Using PBEsol in GPAW, we search for the biaxial strain in the (001) plane that gives SrCa6Cd (P4/mmm) a volume per atom of 37.38 Å³, within 0.03 Å³. Calculations were possible only at -1.6, -0.8, 0, +0.8 and +1.6 %.

At +1.6 %, the first calculation gives 37.82 Å³. The value so far is too high. Since stretching a crystal usually gives it more volume, the next setting should lie on the side that corrects this, so we try +0.8 %, which gives 37.68 Å³. Going by a straight line through the last two runs, the target lies at about −0.91 %. So the next run is at −0.8 %, the nearest possible setting, which gives 37.38 Å³. That is close enough to the target of 37.38 Å³, and the search stops after three runs.